The task is to find the biaxial strain in the (0001) plane at which Ru (hcp) has a Fermi velocity of 6.595 ×10⁵ m/s, within 0.010 ×10⁵ m/s. The calculations use optB86b-vdW in VASP 6.6.1. Runs are possible only at 0, +0.75, +1.5 and +2.25 %.

The first run, at +0.75 %, gives 6.788 ×10⁵ m/s. The value is too high. A single run gives no direction, so the next try is at +1.5 %. The result is 6.702 ×10⁵ m/s. By a straight line through the last two results, the target lies at about +2.43 %. The nearest setting available is +2.25 %. There the result is 6.602 ×10⁵ m/s. This meets the target of 6.595 ×10⁵ m/s. The search took three runs.